Find the biaxial strain in the (001) plane for which the volume per atom of Al2Ga2InAs5 (I-4m2) equals 23.768 Å³, within 0.020 Å³. The calculations use GFN1-xTB and run in tblite 0.8.0. Only the following settings can be computed: 0, +1, +2 and +3 %.

The first setting is 0 %. The value there is 23.396 Å³. The value so far is too low. We know that stretching a crystal usually gives it more volume. So the next setting is +2 %, on the side this points to. It gives 23.660 Å³.

A linear estimate from the last two runs gives about +2.8 %. The nearest available setting is +3 %. There we get 23.755 Å³. The result lies within the tolerance. We are done after three runs.